Problem: from 12 crystals of two elements, find a crystal with a density of 3.1 g/cm³ (tolerance 0.3 g/cm³). The density is computed with PBEsol+D4 in VASP 6.6.1 for one candidate at a time. The mean atomic mass of each candidate is known beforehand. The values are:

```
candidate           mean atomic mass (u)
BiS (CsCl type)                   120.52
PbSe (rock salt)                  143.09
MgS (rock salt)                    28.18
PbSe (CsCl type)                  143.09
SrCl2 (fluorite)                   52.84
Sn3Se (Cu3Au type)                108.78
InAs (zinc blende)                 94.87
AlN (wurtzite)                     20.49
InSe (R3m)                         96.90
TaSe2 (CdI2 type)                 112.96
GeI2 (CdI2 type)                  108.81
HfO2 (P4_2/nmc)                    70.16
```

Among crystals of two elements, earlier results show a common trend: the higher the mean atomic mass, the higher the density, in most cases. This trend directs the search.

First, GeI2 is calculated, with a density of 5.5 g/cm³.

Since the value exceeds the target, we turn to a crystal with a lower mean atomic mass, SrCl2 (52.84 u). Its result is 3.2 g/cm³.

With a result this close to 3.1 g/cm³, this crystal is the one looked for, and the search is complete.